The density of Cs2Na2Sb2O5 (Cm) as a function of the biaxial strain in the (010) plane

At which biaxial strain in the (010) plane does the density of Cs2Na2Sb2O5 (Cm) reach 3.582 g/cm³, within 0.009 g/cm³? We answer this with PBE calculations in VASP. Runs can be carried out at -1, 0, +1 and +2 % but not in between or beyond these settings.

The first run, at 0 %, gives 3.710 g/cm³.

It is well established that stretching a crystal usually lowers its density. With the current value too high, the sensible next choice is +1 %, and it yields 3.648 g/cm³.

From a linear estimate based on the last two runs, the target lies at about +2.1 %. Running at +2 %, the nearest available setting, yields 3.586 g/cm³.

Since this lies within the tolerance, no further runs are needed.